The aim is to find, among 12 crystals of three elements, one with a formation energy of −0.59 eV/atom within 0.10 eV/atom. Candidates are calculated one by one using PBEsol in ABINIT 10.8.3.

The candidates and their mean nearest-neighbour distance, as found in earlier calculations, are as follows.

```
candidate,structure,mean nearest-neighbour distance (Å)
SrWO4,I4_1/a,1.915
HfTiO4,C2/m,1.957
Nb5C2N3,P-6m2,2.220
LuYO3,R32,2.196
MgZnO2,P3m1,1.970
CoPtSi,half-Heusler,2.360
LuGaO3,R3c,1.987
NbAlC2,P6_3mc,2.024
Ga3InSb4,P3m1,2.672
TaMoSi,P-62m,2.546
NaTaO3,P4/mbm,2.081
AlCuS2,P6_3/mmc,2.192
```

Earlier results for crystals of three elements show that those with a larger mean nearest-neighbour distance mostly have a higher formation energy, and this guides the choice of the next candidate. For the first candidate, AlCuS2, the result is −0.73 eV/atom. The result lies below the target. We therefore move to a larger mean nearest-neighbour distance and try Nb5C2N3 (2.220 Å), which gives −0.94 eV/atom. The rule of thumb fails for Nb5C2N3, whose result lies further from the target. The mean nearest-neighbour distance alone does not decide the outcome, and the search carries on. As the value falls short of the target, a crystal with a larger mean nearest-neighbour distance is chosen next. This is CoPtSi, at 2.360 Å, and the result is −0.56 eV/atom. As this falls within the tolerance, the search ends with this crystal after three runs.